Target: a Debye temperature of 208.0 K, tolerance 10.0 K, among 13 crystals of space group Pm. The calculations use MACE-MPA-0 in MACE and treat one candidate at a time. The mean nearest-neighbour distance of each candidate is known from earlier calculations and appears below.

| candidate | mean nearest-neighbour distance (Å) |
|---|---|
| Mg4TeS3 | 2.517 |
| TiSi2SnO8 | 1.860 |
| Ti2Ta2CN | 2.125 |
| PdPt2IrSi4 | 2.432 |
| GaIn3SbAs2P | 2.572 |
| In4SbAs2P | 2.659 |
| V3CoNi3Si | 2.435 |
| Sc2GaAsN4 | 1.958 |
| AlGaIn3As2P3 | 2.505 |
| Zr2HfNiSi4 | 2.484 |
| Mg3CoO4 | 1.984 |
| ScAl2InCd2O8 | 2.002 |
| Mg5ZnTeSe3S2 | 2.519 |

Earlier results on crystals of space group Pm guide the selection. Where the mean nearest-neighbour distance is larger, the Debye temperature is mostly lower. The first candidate is ScAl2InCd2O8, with a Debye temperature of 401.2 K. Since the value is too high, we choose PdPt2IrSi4, whose mean nearest-neighbour distance is larger at 2.432 Å. Its result is 353.7 K. The result exceeds the target. We move to a larger mean nearest-neighbour distance and pick In4SbAs2P (2.659 Å), which gives 206.9 K. The result matches the target of 208.0 K within the tolerance. This is the crystal the search looks for.